Which of 14 crystals of space group Cc has a minimum direct gap of 4.788 eV, within 0.200 eV? We calculate the minimum direct gap one candidate at a time with HSE06@PBE in GPAW. Prior relaxation of the structures used PBE. Known values of mean atomic mass for the candidates are as follows.

| candidate | mean atomic mass (u) |
|---|---|
| YInTe3 | 117 |
| BiSbS3 | 85 |
| YAlO3 | 33 |
| InSbTe3 | 124 |
| GaIn2P3 | 65 |
| BaSeS | 83 |
| HfAu2S3 | 111 |
| GeCO4 | 25 |
| NbSbO5 | 42 |
| Li2GeS3 | 30 |
| SiGeO4 | 27 |
| GeSe4C | 67 |
| Si5GeN8 | 23 |
| In2S3 | 65 |

The choice of the next candidate follows a trend seen in earlier results for crystals of space group Cc: a higher mean atomic mass mostly accompanies a smaller minimum direct gap.

1. Starting with YInTe3, we obtain a minimum direct gap of 1.289 eV.
2. The result falls short of the target. We turn to NbSbO5, whose mean atomic mass is lower at 42 u, and obtain 3.776 eV.
3. Too low: the next candidate needs a lower mean atomic mass. GeCO4, at 25 u, yields 5.779 eV.
4. The last two results, joined by a straight line, point to a mean atomic mass of roughly 33 u. YAlO3, with 33 u, is nearest among those left and returns 5.343 eV.

The search ends without a match. The results so far and the guiding rule place the wanted crystal at a mean atomic mass between 33 u and 42 u, yet no untried candidate lies in that interval. The closest result, 5.343 eV, belongs to YAlO3.